Among 9 crystals of space group Amm2, we look for one with a volume per atom of 21.3 Å³ within 0.6 Å³, calculating candidates one at a time with r2SCAN+D3(BJ)-ATM in the unnamed code.

The mean atomic mass of each candidate is already known:

```
candidate	mean atomic mass (u)
AlGa2InAs4	72.62
Ba3ZrTi2O9	49.53
AlGa2InP4	50.64
ZrTi3N4O2	32.29
In4SbAs2P	95.23
Ga3InAsP3	61.48
Zr3TiN4O2	40.96
AlCuTe2	86.43
AlGa2InSb4	96.04
```

The choice uses the trend found earlier for crystals of space group Amm2: a higher mean atomic mass mostly comes with a larger volume per atom. The first candidate, ZrTi3N4O2, gives 14.9 Å³. Since the result is too low, we turn to a higher mean atomic mass and take AlGa2InP4 (50.64 u). It gives 21.4 Å³. This is the crystal sought, and the search ends.